Task: find which of 12 films with (100) faces that contain palladium had a net spin moment per atom of 1.00 μB, within 0.06 μB. The net spin moment per atom was calculated with PBE in Quantum ESPRESSO, one candidate at a time. Known from previous calculations, the density of states near the Fermi level of the candidates was as follows.

\begin{tabular}{lrrr}
\hline
candidate & crystal structure & film & DOS within 0.2 eV of the Fermi level (states/eV per atom) \\
\hline
Co6Pd(100) & C2/m & 12.6 Å & 1.120 \\
Fe3Co2Pd(100) & Cmmm & 6.0 Å & 0.846 \\
Ni2Pd(100) & Immm & 6.6 Å & 1.884 \\
FePd3(100) & Pmmn & 8.9 Å & 0.839 \\
Ni5Pd(100) & C2/m & 6.2 Å & 1.975 \\
Ni3Pd2(100) & C2/m & 11.2 Å & 1.660 \\
NiPd(100) & C2/m & 8.7 Å & 1.668 \\
CoNi3PdPt(100) & – & 13 Å, Pd at the surface & 1.389 \\
MnFeNiPd(100) & Ama2 & 4.3 Å & 0.995 \\
Ni3PdPt(100) & – & 8 Å, Pd at the surface & 1.639 \\
FeCoPd(100) & I4mm & 5.8 Å & 0.836 \\
CoNiPd(100) & I4mm & 6.6 Å & 1.185 \\
\hline
\end{tabular}

Previous results for films with (100) faces that contain palladium had shown that the net spin moment per atom was mostly smaller where the density of states near the Fermi level was higher. This was used to pick candidates.

Started with Ni5Pd(100), which gave 0.67 μB. Below target, so the search went to NiPd(100), whose density of states near the Fermi level of 1.668 states/eV per atom is lower. Result: 0.57 μB. NiPd(100) went the wrong way, against the rule of thumb. The density of states near the Fermi level evidently did not decide the result alone. Continued. Result too low. Moved to a lower density of states near the Fermi level with CoNi3PdPt(100) (1.389 states/eV per atom): 0.79 μB. Fitting a straight line to the last two results pointed to a density of states near the Fermi level of about 1.123 states/eV per atom. Next was Co6Pd(100), with 1.120 states/eV per atom, the nearest available. Result: 1.57 μB. A linear estimate gave a density of states near the Fermi level of about 1.317 states/eV per atom for the target. Among the remaining crystals, CoNiPd(100) (1.185 states/eV per atom) came nearest. It gave 1.04 μB. Its result lay within the tolerance, so this was the crystal looked for. The search ended after five runs.